**Picking a crystal by its Debye temperature from crystals of two elements**

Among 8 crystals of two elements, we want one whose Debye temperature comes to 260.29 K, within 10.00 K. The calculations use PBE in the unnamed code, one candidate at a time.

Each candidate's volume per atom is known from earlier calculations, as shown in this table:

```
candidate,volume per atom (Å³)
TiO2 (I4_1/amd),11.666
NbMo5 (P2/m),16.123
SnO2 (I4_1/amd),14.182
SnSe2 (I-42d),34.597
TaN (I4_1md),10.927
ScCu (CsCl type),17.293
SiSe2 (I-42d),27.477
MnZn3 (Cu3Au type),13.841
```

For crystals of two elements, a larger volume per atom mostly goes with a lower Debye temperature, as earlier results show. That helps us decide which candidate to try.

Our first candidate, NbMo5, gives 436.27 K.

To bring the value down, we go to a crystal with a larger volume per atom: SiSe2, at 27.477 Å³. This gives 213.12 K.

Too low. So we look for a smaller volume per atom and choose ScCu, at 17.293 Å³. Its result is 357.76 K.

This search ends without finding the crystal we wanted. According to the results so far and the rule we used to choose candidates, its volume per atom should lie between 17.293 Å³ and 27.477 Å³. None of the untried candidates has a volume per atom in that range. Over all three runs, the closest result was the one for SiSe2, at 213.12 K.